## Which of the crystals of space group Pmn2_1 has the wanted formation energy

Which of 15 crystals of space group Pmn2_1 has a formation energy of -1.272 eV/atom, within 0.050 eV/atom? The formation energy is calculated with LDA in CP2K 2026.2, one candidate at a time.

The mean nearest-neighbour distance of every candidate has been calculated before. These values appear in the table.

```
candidate	mean nearest-neighbour distance (Å)
Ga2AsP	2.3602
GaAlN2	1.8866
Al2NCl	2.0708
GaCuS2	2.3635
ScInN2	2.0868
In2PBr	2.6337
CoCuSb6	2.6083
Ga2PN	2.0457
AlBN2	1.6253
Ge7Sn	2.4431
Zr2SiGe	2.6125
In2TeS	2.6144
AlGaPN	2.0079
Cd2TeS	2.5805
ZrTiSi2	2.5043
```

Among crystals of space group Pmn2_1, those with a larger mean nearest-neighbour distance mostly have a higher formation energy. We use this trend to choose the next candidate.

The search begins with In2PBr. The result is -0.386 eV/atom. Above target. We move to a smaller mean nearest-neighbour distance and calculate AlGaPN, at 2.0079 Å. This gives -0.598 eV/atom. Too high. Next comes AlBN2, whose mean nearest-neighbour distance is smaller at 1.6253 Å. Its result is -1.422 eV/atom. Since the result is too low, the next choice is GaAlN2, with a larger mean nearest-neighbour distance of 1.8866 Å. The calculation gives -1.291 eV/atom. Its result meets the target of -1.272 eV/atom. This crystal is the answer.